Our task is to find, among 12 crystals that contain zinc, a crystal whose band gap equals 1.082 eV within 0.200 eV. Calculations with HSE06 in VASP 6.6.1 are carried out for one candidate at a time. Before these calculations, the structures were relaxed with a different method, PBE.

Each candidate's mean atomic mass is known already, and the table below lists it.

| candidate | mean atomic mass (u) |
|---|---|
| Li4ZnCd3As4 (P-43m) | 60.84 |
| MgZnSiGeO6 (R3) | 28.64 |
| Zn2NiO3 (P-3m1) | 39.57 |
| Y2ZnSe4 (spinel) | 79.87 |
| CdZnS2 (P-4m2) | 60.48 |
| LiZnN (P4_2/mmc) | 28.78 |
| ZnCdSn2O4 (Amm2) | 59.90 |
| Mg4ZnO5 (R-3m) | 24.26 |
| ZnCd3Se2S2 (P3m1) | 78.08 |
| ZnCdHgTe3 (P3m1) | 126.86 |
| Cu2ZnSnSe4 (I-42m) | 78.38 |
| ZnGeP2 (I-42d) | 49.99 |

For crystals that contain zinc, earlier results indicate that the band gap is mostly smaller where the mean atomic mass is higher. The choice of candidate is guided accordingly.

Starting with MgZnSiGeO6, we obtain 5.301 eV. Since the value is too high, the next candidate should have a higher mean atomic mass. We choose Y2ZnSe4 (79.87 u), which gives 1.137 eV. This meets the requirement, and the search is complete after two runs.